Among 10 films with (11-20) faces, we look for one whose electron affinity comes to 3.55 eV within 0.04 eV, calculating the electron affinity with PBEsol in GPAW with local orbitals for one candidate after another. Earlier calculations provide the band gap for every candidate, as collected below.

| candidate | crystal structure | film | band gap (eV) |
|---|---|---|---|
| GaAgTeSe(11-20) | P3m1 | 5.8 Å | 1.0 |
| AlGaSbAs(11-20) | R3m | 4.2 Å | 1.5 |
| Ga2InAs3(11-20) | P3m1 | 6.2 Å | 0.3 |
| Ga2SbAs(11-20) | R3m | 8.3 Å | 0.8 |
| GeTe(11-20) | R3m | 6.2 Å | 0.6 |
| MgCdS2(11-20) | P3m1 | 8.2 Å | 2.5 |
| ZnSiSbAs(11-20) | – | 8 Å, As at the surface | 0.3 |
| Cd2HgTe2Se(11-20) | P3m1 | 4.5 Å | 1.9 |
| AlGa3Sb4(11-20) | P3m1 | 10.8 Å | 0.9 |
| MgHgTeSe(11-20) | P3m1 | 4.4 Å | 2.2 |

Earlier results for films with (11-20) faces show that those with a larger band gap mostly have a smaller electron affinity. This guides the choice among the candidates.

The first candidate is AlGa3Sb4(11-20), whose electron affinity comes out as 3.76 eV.

Since the result exceeds the target, we turn to a larger band gap and take AlGaSbAs(11-20), with 1.5 eV, which gives 3.54 eV.

The value lies within the tolerance, so this is the crystal the search was meant to find.